## Which of the crystals that contain nitrogen meets a target band gap

The aim is to find, among 11 crystals that contain nitrogen, one with a band gap of 5.995 eV, give or take 0.090 eV. Candidates are calculated one by one with HSE06@PBE in GPAW. Before these calculations, the crystal structures were relaxed with PBEsol.

Each candidate's mean atomic mass is already available. Here they are.

| candidate | structure | mean atomic mass (u) |
|---|---|---|
| AlN | rock salt | 20.5 |
| YAl5N6 | P3m1 | 25.7 |
| Ta3Al3N8 | Pm | 52.6 |
| YAlGaN3 | C2/m | 37.9 |
| ZrHf2Si3N8 | P1 | 46.0 |
| BC2N | P222_1 | 12.2 |
| In2C3N6 | R-3c | 31.8 |
| Al3Ga2BN6 | P31m | 26.3 |
| SrTaNO2 | C2/m | 62.9 |
| Hf3Ge3N8 | R3 | 61.8 |
| SiGe5N8 | Cc | 35.9 |

The choice is guided by a trend seen earlier for crystals that contain nitrogen: those with a higher mean atomic mass tend to have a smaller band gap. The search opens with Al3Ga2BN6, and the result is 4.772 eV. That is too low, so a crystal with a lower mean atomic mass is next: AlN, whose mean atomic mass is 20.5 u. It gives 5.983 eV. This crystal fits the target, and the search ends here.